Identification of a crystal with a specified band gap among crystals of three elements

Among 11 crystals of three elements, a crystal is sought whose band gap is 1.336 eV, to within 0.200 eV. For this purpose the band gap is calculated candidate by candidate with HSE06@PBE using GPAW 26.7.0. The crystal structures had been relaxed beforehand with LDA.

The mean atomic mass of each candidate is already known and is listed in the table below.

| candidate | structure | mean atomic mass (u) |
|---|---|---|
| Al2InAs3 | I-4m2 | 66 |
| NaBiS2 | I4_1/amd | 74 |
| Hf3SnO8 | P-43m | 65 |
| MgZn3O4 | Pm | 36 |
| SnSiO4 | P-42_1m | 35 |
| MgSiO3 | Pnma | 20 |
| Si2GeN4 | Pm | 26 |
| W3MoO12 | I4mm | 52 |
| AlPO4 | C222_1 | 20 |
| WMoO6 | P4mm | 47 |
| CsPbI3 | cubic perovskite | 144 |

For crystals of three elements, a higher mean atomic mass has mostly been found to go with a smaller band gap in earlier results, and the choice of the next candidate is guided accordingly.

The first candidate is MgSiO3, for which a band gap of 8.244 eV is obtained. The value is too high. The next candidate is therefore CsPbI3, whose mean atomic mass is higher, at 144 u, and for which 1.323 eV is obtained. The result lies within the tolerance of the target, so this is the crystal that was looked for, and the search is concluded after two runs.